The question here is at which strain along [0001] under uniaxial stress the density of SiC (P6_3mc) comes to 3.140 g/cm³, to within 0.006 g/cm³. Calculations with PBEsol in VASP are used to find it. Calculations can be run only at the settings -1.5, 0, +1.5 and +3 %.

A first run at 0 % gives a value of 3.216 g/cm³. We know that stretching a crystal usually lowers its density. With the current value too high, this points to +1.5 % as the next setting, and the run there gives 3.177 g/cm³.

By a linear estimate through the last two runs, the target lies near +2.9 %. The run at +3 %, the nearest available setting, gives 3.138 g/cm³. Since this falls within the tolerance, the search ends after three runs.

The following table gathers every run discussed so far, listed in the order in which they were performed.

| strain (%) | density (g/cm³) |
|---|---|
| 0 | 3.216 |
| 1.5 | 3.177 |
| 3 | 3.138 |